Calculations with r2SCAN in VASP are used to find the share of N replaced by C at which the gap between filled and empty levels of Ta3NbN4O4 (Cm) comes to 1.51 eV, within 0.30 eV. For this question the available settings are 0, 8.33, 12.5 and 25 %. No other values can be computed.

Starting at 25 %, the calculation gives 0.34 eV. A result below the target from the first run, made at an extreme setting, leaves only one side of the range to explore. The search therefore moves to 12.5 %, where the value is 0.44 eV. That step was in the right direction but too small, and the next run is at 0 %. It yields 2.37 eV. Following a straight line through the last two runs, the target lies near 5.6 %. The next run uses 8.33 %, the nearest setting, and gives 0.67 eV. Neither of the adjacent settings 0 % and 8.33 % gives a result within the tolerance, although the target of 1.51 eV lies between them. The nearer one is 8.33 %, with 0.67 eV. If the result varied linearly between them, the target would be reached at about 4.2 %.